This search looks for the pressure at which the effective electron mass of ScCu3Se3 (R-3) comes to 0.898 mₑ, within 0.010 mₑ. Each run uses r2SCAN in VASP. Only the values 0, 5, 10 and 15 GPa can be sampled in the calculations.

The search begins at 0 GPa, which gives 1.043 mₑ. Run one used the outermost setting, and the value came out too high. The remaining settings are all on one side. The search moved to 10 GPa. This run gave 0.845 mₑ. From a straight line through the last two points, the target lies at about 7.3 GPa. The run at 5 GPa gives 0.905 mₑ. This is within the tolerance of the target. The search ends here.